### YNi2Si2 (I4/mmm): finding the pressure that gives the wanted lattice parameter c

We calculate the lattice parameter c of YNi2Si2 (I4/mmm) with PW91 in SIESTA at several values of the pressure, and stop when it reaches 9.540 Å within 0.008 Å. We restrict the search to 0, 2, 4, 6 and 8 GPa, since the setup allows runs at these settings only.

At 0 GPa, the first calculation yields 9.559 Å. The result so far is too high. Since pressure usually shortens the lattice parameters, the search moves to 2 GPa, which gives 9.518 Å. The target of 9.540 Å lies between the results for 0 GPa and 2 GPa, two neighbouring settings, but neither result falls within the tolerance. The closest is 0 GPa, with 9.559 Å. A straight line between the two results reaches the target at about 0.9 GPa.